**Finding the thickness of a film with (010) faces at which AlIn2N3 (Imm2) reaches a target ionisation energy**

To find the thickness of a film with (010) faces at which the ionisation energy of AlIn2N3 (Imm2) is 5.173 eV, within 0.003 eV, I ran a series of calculations with PBEsol in VASP 6.6.1. Bear in mind that the calculations can be set up at 5.1, 10.2, 15.2 and 20.3 Å and at no other settings.

At 5.1 Å, the first calculation came out at 4.750 eV.

Since the starting run sat at the extreme end of the range and its result was already too low, the search could only move the other way. I tried 10.2 Å next and got 5.158 eV.

This was in the right direction but still short, so I continued to 15.2 Å and got 5.174 eV.

Since this lies within the tolerance, the search was complete after three runs.